## Screening crystals that contain silicon for a given density

Among 11 crystals that contain silicon, I searched for one whose density equals 6.803 g/cm³ to within 0.200 g/cm³, using PET-OMAD-S calculations in UPET 0.3.1, one candidate at a time.

The following table lists the mean atomic mass of each candidate, which was known before the search.

\begin{tabular}{lrr}
\hline
candidate & structure & mean atomic mass (u) \\
\hline
NiPd4Pt3Si8 & Pm & 81 \\
SrSiAs & R3 & 64 \\
ZrTi3Si8 & Pmm2 & 38 \\
ZrNiSi2 & Pmn2\_1 & 52 \\
K2SiF6 & Fm-3m & 24 \\
Si3Ge2Sn2C3 & R3m & 50 \\
SiPbO3 & cubic perovskite & 57 \\
Si3C2 & Cm & 22 \\
W2MoSi5Ge & Cm & 75 \\
ZrHfTi2Si3Ge & Pm & 65 \\
Zr2WMoSi4Ge4 & Pmc2\_1 & 72 \\
\hline
\end{tabular}

To choose among the candidates, I relied on earlier results for crystals that contain silicon: in these, the density is mostly higher where the mean atomic mass is higher.

The first candidate is NiPd4Pt3Si8, whose density comes out as 9.364 g/cm³. The value is above the target. Moving to a lower mean atomic mass, I calculated SrSiAs, whose mean atomic mass is 64 u, and found 4.219 g/cm³. Drawing a straight line through the two most recent results gives a mean atomic mass of roughly 73 u. I therefore calculated Zr2WMoSi4Ge4 (72 u), the nearest candidate left, and obtained 7.767 g/cm³. Since the result exceeds the target, the next candidate has a lower mean atomic mass. I took ZrHfTi2Si3Ge (65 u) and obtained 6.743 g/cm³. With this result, the crystal meets the target value 6.803 g/cm³, and no further candidates were needed.